# Lattice parameter a of Cd4CuAs3 (P-6m2) versus pressure: search for a target value

For Cd4CuAs3 (P-6m2), the pressure giving a lattice parameter a of 4.7202 Å (within 0.0010 Å) is determined by PBEsol calculations in VASP 6.6.1. Results can be obtained for 0, 0.5, 1, 1.5 and 2 GPa, but not for intermediate or other settings.

A first run at 0 GPa gives 4.7277 Å.

The value so far is too high. Since pressure usually shortens the lattice parameters, the next setting is 0.5 GPa, which gives 4.7201 Å.

This lies within the tolerance, and the search is complete.